A target mean nearest-neighbour distance of 2.6111 Å, with a tolerance of 0.0020 Å, is set for Sn2SeS3 (Pm). The required biaxial strain in the (100) plane is located by calculations with PBE+D3(BJ) in VASP 6.6.1. Calculations can be carried out at 0, +1, +2 and +3 % and at no other settings.

A first run is made at 0 % and gives 2.6069 Å. Because stretching a crystal usually moves its atoms apart, and the value so far is too low, the search was moved to +2 %. A value of 2.6263 Å was found. The results at 0 % and +2 % bracket the target. A run at +1 % is therefore made and yields 2.6166 Å. No setting gives a result within the tolerance. The target of 2.6111 Å lies between the results for the neighbouring settings 0 % and +1 %, but neither is close enough. The closest is 0 %, with 2.6069 Å. A straight line between the two results reaches 2.6111 Å at about +0.4 %.